Search among crystals of two elements for a given Debye temperature

Which of 11 crystals of two elements has a Debye temperature of 324.3 K, within 10.0 K? Runs with AM05 in VASP test one candidate at a time.

The candidates, with their known mean atomic mass:

| candidate | structure | mean atomic mass (u) |
|---|---|---|
| HfOs | CsCl type | 184.36 |
| GaIr3 | Cu3Au type | 161.60 |
| MnNi3 | Cu3Au type | 57.75 |
| CdTe | zinc blende | 120.00 |
| Au3Pd | Cu3Au type | 174.33 |
| WO3 | ReO3 type | 57.96 |
| ZrRu | CsCl type | 96.15 |
| GaP | wurtzite | 50.35 |
| ScPt3 | Cu3Au type | 157.55 |
| GaSb | zinc blende | 95.74 |
| CdS | wurtzite | 72.23 |

Earlier results for crystals of two elements show a trend. Those with a higher mean atomic mass mostly have a lower Debye temperature. This guides the choice of candidates. Run 1 is for WO3. It gives 598.8 K. The result is too high. Next is a crystal with a higher mean atomic mass: ScPt3, with 157.55 u. It gives 340.9 K. A linear estimate places the target near a mean atomic mass of 163.96 u. The next candidate is GaIr3 (161.60 u), the closest of those remaining, with a result of 317.5 K. It matches 324.3 K within the tolerance. The search ends with this crystal.